For AlSb (zinc blende), we seek the share of Sb replaced by As at which the volume per atom equals 26.7 Å³ within 0.3 Å³, using PET-OMat-S calculations in UPET. For reference, the available settings are 0, 25, 50, 75 and 100 %, and no others.

The first run, at 75 %, gives 25.2 Å³.

The value is below the target, and a single run cannot tell the direction, so we try 25 % next. The result is 28.5 Å³.

A linear estimate based on the two most recent runs points to about 52 %. Running at the nearest setting, 50 %, gives 26.8 Å³.

This falls within the tolerance, so the search is complete.